Among 12 crystals that contain indium, one with a minimum direct gap of 0.71 eV, within 0.08 eV, was sought. Each candidate was calculated in turn with WC in FLEUR. Relaxation of the structures had been done with LDA, ahead of the calculations listed here.

The mean atomic mass of each candidate was already known and is listed below.

| candidate | structure | mean atomic mass (u) |
|---|---|---|
| ScInN2 | P4/mmm | 46.9 |
| In3AsP2 | P3m1 | 80.2 |
| InP | zinc blende | 72.9 |
| Sc6InN7 | Immm | 34.5 |
| InCdS2Cl | P2/m | 65.4 |
| ScAlInN3 | P3m1 | 38.1 |
| YScInN3 | C2/m | 48.5 |
| InPS4 | I-4 | 45.7 |
| AlIn2Sb3 | P3m1 | 103.7 |
| InAlN2 | R-3m | 42.5 |
| Sc2InN3 | C2/m | 41.1 |
| In4AsP3 | Pmm2 | 78.4 |

For crystals that contain indium, a higher mean atomic mass had mostly gone with a smaller minimum direct gap in earlier results, and this was used to decide which candidate to try.

For ScInN2, the first candidate, the minimum direct gap came out as 1.05 eV. Since the value exceeded the target, InCdS2Cl, with its higher mean atomic mass of 65.4 u, was taken next, giving 0.83 eV. A linear estimate from the last two results pointed to a mean atomic mass of about 75.5 u. The nearest remaining candidate was InP (72.9 u), which gave 0.66 eV. The search closed with InP, whose value of 0.66 eV met the target of 0.71 eV.